# Worked example: the pressure at which SiGe (Cm) reaches a given density

At what pressure does the density of SiGe (Cm) reach 3.76 g/cm³, to within 0.01 g/cm³? We answer this with calculations using PBE in GPAW. The calculations can be carried out only at the following settings: 0, 1, 2 and 3 GPa.

A first calculation at 2 GPa yields 3.74 g/cm³. Our value is too low at this stage. Since pressure raises the density, the next setting to try is 3 GPa, and it gives 3.79 g/cm³. Between 2 GPa and 3 GPa there are no further settings, and although their results straddle 3.76 g/cm³, neither is close enough. We report 2 GPa as the closest, at 3.74 g/cm³. Drawing a straight line between the two results, the target would be met at about 2.4 GPa.